The aim was to find the pressure at which the lattice parameter a of W3MoO12 (I4mm) came to 7.4705 Å, within 0.0050 Å. The runs used r2SCAN in VASP. Only a fixed set of settings was available for the simulations: 0, 3, 6, 9 and 12 GPa.

The search began at 0 GPa, which gave 7.5108 Å. With the current value too high, the search drew on a basic fact: pressure usually shortens the lattice parameters. Following it, the next run was made at 6 GPa and gave 7.4586 Å. With the target somewhere between 0 GPa and 6 GPa, a run at 3 GPa followed. The result was 7.4852 Å. The target of 7.4705 Å lay between the results for 3 GPa and 6 GPa, two neighbouring settings, but neither came within the tolerance. The closer of the two was 6 GPa, at 7.4586 Å. A straight line between the two results reached the target at about 4.7 GPa.

The table that follows records all the runs in the order they took place.

\begin{tabular}{lr}
\hline
pressure (GPa) & a (Å) \\
\hline
0 & 7.5108 \\
6 & 7.4586 \\
3 & 7.4852 \\
\hline
\end{tabular}